Calculations with HSE06@PBE in GPAW 26.7.0 are used to find at which biaxial strain in the (0001) plane the minimum direct gap of MgCdSn2O6 (R3) comes to 2.99 eV, within 0.02 eV. Prior to the calculations, PBE was used to relax the crystal structures. Runs could be performed at 0, +1, +2 and +3 % and at no other settings.

To begin with, a run at 0 % gives 3.20 eV. With the first run placed at the extreme end of the range and its result too high, the search could only move in one direction. +2 % was therefore tried next, giving 2.98 eV. That result is within the tolerance, and no further runs were needed. Interpolating between the runs places the exact value of 2.99 eV at about +1.91 %.